At which biaxial strain in the (0001) plane does the mean nearest-neighbour distance of YScGaN3 (P3m1) come to 2.254 Å, within 0.002 Å? Runs with PBE in VASP 6.6.1 were made to find out. Runs were possible only at the following settings: -1.5, -0.75, 0, +0.75 and +1.5 %.

The first run, at 0 %, gave 2.265 Å.

The next setting, −0.75 %, was chosen on the side indicated by the fact that stretching a crystal usually moves its atoms apart, as the value so far was too high. It gave 2.255 Å.

Target met: 2.255 Å at −0.75 %, after two runs.